Calculations with G0W0@PBE, carried out in ABINIT 10.8.3, are used to find the biaxial strain in the (001) plane that brings the minimum direct gap of InP (zinc blende) to 0.90 eV, within 0.01 eV. Structural relaxation preceded these calculations and was done with PBE. Calculations are available only at the following settings: -1, -0.5, 0, +0.5 and +1 %.

A first calculation at 0 % returns 1.02 eV. The result exceeds the target. To find the direction, a second run follows at -0.5 % and yields 1.04 eV. Since the result moved the wrong way, +0.5 %, on the opposite side, is tried next and gives 0.96 eV. Drawing a straight line through the two latest results puts the target near +1.25 %. At +1 %, the nearest setting, the result is 0.90 eV. The search is complete after four runs, since the result lies within the tolerance.